To find a formation energy of −1.5028 eV/atom, within 0.1000 eV/atom, among 10 crystals that contain zirconium, we evaluate the candidates one at a time with LDA in CP2K. The following table gives the known mean atomic mass of all candidates.

| candidate | structure | mean atomic mass (u) |
|---|---|---|
| ZrSnTe2S2 | P3m1 | 88 |
| Zr2CN | Pmmn | 52 |
| ZrSnTe4 | I-4 | 120 |
| ZrTiAl4O10 | Amm2 | 25 |
| ZrTiGe2O6 | I4mm | 38 |
| ZrS2 | P2_1/c | 52 |
| Zr2CN | P-3m1 | 52 |
| ZrSiO4 | Cmmm | 31 |
| ZrMoS4 | P-6m2 | 53 |
| ZrTiGe2O6 | P4mm | 38 |

Earlier results for crystals that contain zirconium show that those with a higher mean atomic mass mostly have a higher formation energy, and this guides the choice of the next candidate.

For the first candidate, ZrMoS4, the calculation gives −1.2571 eV/atom. To bring the result down, the next candidate is Zr2CN (Pmmn), whose mean atomic mass of 52 u is lower. It gives −1.4791 eV/atom. With this result, the search has found the crystal it looks for.